This run series determines the biaxial strain in the (010) plane at which the density of Ag3Sn (Pmmn) reaches 9.217 g/cm³, within 0.010 g/cm³. Each run is a PBE calculation in VASP 6.6.1. Runs are possible only at the following settings: 0, +0.8, +1.6 and +2.4 %.

A first calculation is made at 0 %. It returns 9.457 g/cm³. The value so far is too high. Since stretching a crystal usually lowers its density, the next setting is taken from the side this points to. That setting is +0.8 %. It gives 9.380 g/cm³. The linear estimate through the two latest points is +2.49 %. Rounded to an available setting, this is +2.4 %. The calculation there gives 9.214 g/cm³. The result matches the target of 9.217 g/cm³ within the tolerance. No further runs are needed.